Which biaxial strain in the (001) plane gives the wanted volume per atom for Y2ScInN4 (I-4m2)

I looked for the biaxial strain in the (001) plane at which Y2ScInN4 (I-4m2) has a volume per atom of 14.28 Å³, within 0.06 Å³. The runs used MACE-MPA-0 in MACE. The calculations can only be done at 0, +1.5, +3 and +4.5 %, so those are the values to pick from.

The first run, at 0 %, gave 13.51 Å³. The value is too low. From physics, stretching a crystal usually gives it more volume. So the next run uses +3 %. The result is 14.09 Å³. A straight line through the last two runs reaches the target at about +4.0 %. The nearest available setting is +4.5 %. It gave 14.40 Å³. No setting hits the target. +3 % and +4.5 % sit next to each other, and 14.28 Å³ falls between their results. Neither is close enough. The best is +4.5 % at 14.40 Å³. Linear interpolation puts the target at about +3.9 %.

All runs are in the table below, first to last.

| strain (%) | volume per atom (Å³) |
|---|---|
| 0 | 13.51 |
| 3 | 14.09 |
| 4.5 | 14.40 |